Using LDA in SIESTA, we calculate the formation energy of 8 crystals that contain tantalum one by one until we find a formation energy of −0.3152 eV/atom within 0.0500 eV/atom.

The table lists the mean atomic mass of the candidates, which is known in advance.

| candidate | mean atomic mass (u) |
|---|---|
| TiTaAl2 (Cmmm) | 70.7 |
| Ta2PdSeS5 (Cm) | 78.6 |
| Ta2Nb3C2N3 (Amm2) | 70.7 |
| TaSbC2 (R3m) | 81.7 |
| ZrTaAlC (P-6m2) | 77.8 |
| TaNbTe8 (P422) | 129.5 |
| TaNb2V3N6 (P31m) | 50.3 |
| TaW2Mo2 (I4/mmm) | 148.1 |

For crystals that contain tantalum, earlier results suggest a simple rule: a higher mean atomic mass usually means a higher formation energy. We let this rule steer the search.

The first candidate is Ta2PdSeS5, and its formation energy comes out as −1.0366 eV/atom.

The result is below target, so TaNbTe8, with a higher mean atomic mass of 129.5 u, is next. It gives −0.2884 eV/atom.

That makes it the crystal we set out to find.